This search varies the biaxial strain in the (0001) plane for GaIn3O6 (R3) until its band gap comes within 0.020 eV of 1.012 eV. Each run uses PBE in VASP 6.6.1. Runs are possible only at 0, +1, +2 and +3 %.

A run at +2 % opens the search with 0.897 eV. The value is too low. To learn which way it moves, we run at +3 % as well and obtain 0.761 eV. A linear estimate places the target at about +1.2 %. Since +1 % is the nearest available setting, the next run uses it and gives 1.025 eV. The value falls within the tolerance. No further run is needed.